Which biaxial strain in the (0001) plane gives Ni3N (P6_322) a density of 7.81 g/cm³, within 0.01 g/cm³? This is found by calculation, with PBE in VASP. Runs are possible only at -2, -1, 0, +1 and +2 %.

First run at 0 %: the result is 7.94 g/cm³.

The value so far is too high. Since stretching a crystal usually lowers its density, the next setting is +1 %, on the side this points to. It gives 7.87 g/cm³.

A straight line through the last two runs reaches the target at about +1.9 %. The nearest available setting, +2 %, gives 7.81 g/cm³.

The result is within the tolerance. The search is complete after three runs.